**A search among crystals that contain selenium for a chosen mean nearest-neighbour distance**

Calculations in CP2K with optB88-vdW give the mean nearest-neighbour distance of one candidate at a time. The search covers 9 crystals that contain selenium. The target is 2.686 Å, within 0.009 Å. The table lists the known mean atomic mass of each candidate:

| candidate | structure | mean atomic mass (u) |
|---|---|---|
| Al4TeSeS2 | P3m1 | 47.3 |
| SeO2 | P4_12_12 | 37.0 |
| Sc2TeSe | P3m1 | 74.1 |
| NbW3Se3S5 | P3m1 | 86.8 |
| TiMo2Se6 | P-3m1 | 79.3 |
| CdSe | wurtzite | 95.7 |
| W3SnTe2Se6 | P-6m2 | 116.6 |
| Ga5CuSe8 | F-43m | 74.6 |
| TaWSe4 | P-6m2 | 113.4 |

For crystals that contain selenium, earlier results help. When the mean atomic mass is higher, the mean nearest-neighbour distance is mostly larger as well. The choice follows this trend.

We start with TiMo2Se6. The result is 2.572 Å.

Below target, so the search turns to a higher mean atomic mass. CdSe has 95.7 u and gives 2.689 Å.

This is within the tolerance. It is the crystal we were looking for.